In this exercise, we look for the biaxial strain in the (0001) plane at which MgZn4Se2S3 (R3m) has a volume per atom of 20.906 Å³, to within 0.030 Å³. The calculations use PBEsol in VASP 6.6.1. The settings you can choose from are -2.4, -1.6, -0.8 and 0 %, and nothing in between can be run.

The first run, at 0 %, gives 21.149 Å³.

At this point the result is too high, and stretching a crystal usually gives it more volume. The search therefore continues with -0.8 %, which yields 20.924 Å³.

That meets the target of 20.906 Å³ within the tolerance, and the search ends.